Using r2SCAN in VASP, we searched for the biaxial strain in the (001) plane that brings the Fermi velocity of NbTeF2 (P4/mmm) to 4.00 ×10⁵ m/s, with a tolerance of 0.03 ×10⁵ m/s. The calculations could only be carried out at 0, +1.2, +2.4 and +3.6 %, so the answer has to be read from these settings.

We began at 0 % and obtained 4.49 ×10⁵ m/s. Since the first result was too high and had come from a setting at the edge of the range, every remaining candidate lay on a single side of it. The search moved to +2.4 %, and this run gave 4.14 ×10⁵ m/s. A linear estimate from the latest two points places the target at roughly +3.4 %, and the run at the nearest setting, +3.6 %, returned 3.98 ×10⁵ m/s. This lies within the tolerance, so the search ended here after three runs.